### Finding a suitable minimum direct gap among crystals of three elements

The task was to find which of 15 crystals of three elements had a minimum direct gap of 3.119 eV, within 0.200 eV. The minimum direct gap was calculated with B3LYP in VASP 6.6.1 for one candidate at a time. Before these calculations, all structures had been relaxed with PBEsol. The table below gives the mean atomic mass of every candidate, which was known before the search.

| candidate | structure | mean atomic mass (u) |
|---|---|---|
| CdTiO3 | R3c | 42 |
| Si2CO6 | C222 | 18 |
| SiGeO4 | F-43m | 27 |
| BiSbO4 | P2_1/c | 66 |
| SnSiO4 | Cmmm | 35 |
| CsAgO | I4/mmm | 86 |
| MgSc2O4 | spinel | 25 |
| In2SbAs | P-4m2 | 107 |
| GaAlAs2 | P-4m2 | 62 |
| LuH3O3 | P6_3 | 32 |
| YInN2 | R-3m | 58 |
| SrBrF | P4/nmm | 62 |
| TiSiC2 | P3m1 | 25 |
| Au4NF | P-43m | 137 |
| SrMg2N2 | P-3m1 | 33 |

The choice was guided by earlier results for crystals of three elements, in which a higher mean atomic mass was mostly found together with a smaller minimum direct gap. The search began with LuH3O3. Its minimum direct gap came out as 6.117 eV. The value was too high. The next candidate therefore had a higher mean atomic mass: CsAgO, with 86 u, which gave 3.178 eV. This matched the target of 3.119 eV, and the search was stopped.